Which biaxial strain in the (100) plane gives ScPb2SbO6 (P4/mmm) the wanted mean nearest-neighbour distance

Using MACE-MPA-0 in MACE, I searched for the biaxial strain in the (100) plane at which ScPb2SbO6 (P4/mmm) has a mean nearest-neighbour distance of 2.194 Å, to within 0.001 Å. The available runs cover 0, +1.2, +2.4 and +3.6 % and nothing in between.

The run at 0 % comes out at 2.184 Å. At this point the value was too low, and it is known that stretching a crystal usually moves its atoms apart. Following that, I tried +1.2 %, which gave 2.187 Å. Drawing a straight line through the last two results puts the target at about +4.0 %. At +3.6 %, the nearest setting I can use, the result is 2.195 Å. That is close enough, so no further runs were needed.